We want the pressure at which GaAl3N4 (P-43m) has a volume per atom of 9.90 Å³, within 0.03 Å³. The calculations for this are done with MS2 in VASP. The available settings are 0, 4, 8, 12 and 16 GPa, and runs can only be done at these values.

We start at 0 GPa and get 10.57 Å³.

The value so far is too high. Since pressure lowers the volume per atom, the next run uses 4 GPa, and it gives 10.39 Å³.

If we draw a straight line through the last two results, it hits the target at about 14.9 GPa. We run the nearest available setting, 16 GPa, and get 9.90 Å³.

Good, that lies within the tolerance of the target value. The search ends here.